# Screening crystals of space group R-3m for a specified effective hole mass

Aim: to find which of 14 crystals of space group R-3m has an effective hole mass of 1.051 mₑ, within 0.040 mₑ. The effective hole mass is calculated with PBEsol in VASP 6.6.1, one candidate at a time. The band gap of each candidate is known from earlier calculations and is listed below.

| candidate | band gap (eV) |
|---|---|
| KYO2 | 4.0 |
| Zr3Si3N8 | 1.0 |
| NaPt2S3 | 1.0 |
| YAuO2 | 2.6 |
| SrZr2Nb2Pb2O12 | 2.2 |
| AlCuS2 | 1.3 |
| Mg3ZnO4 | 3.3 |
| LiSbSe2 | 0.5 |
| Y2Ga3N5 | 1.2 |
| Zr3HfO8 | 3.4 |
| KScTe2 | 0.7 |
| Ba2SbCl | 0.7 |
| Ge2Pb3Te5 | 0.5 |
| CdPb3Se4 | 0.3 |

For crystals of space group R-3m, previous results show that the effective hole mass is mostly larger where the band gap is larger. The next candidate is chosen with this in mind.

1. The search starts with KScTe2, which gives 0.263 mₑ.
2. Too low. Moving to a larger band gap, the search takes Zr3HfO8, whose band gap is 3.4 eV, and obtains 0.706 mₑ.
3. The result falls short of the target. The next candidate therefore has a larger band gap: KYO2 (4.0 eV), which gives 1.029 mₑ.

This crystal meets the target of 1.051 mₑ, which concludes the search after three runs.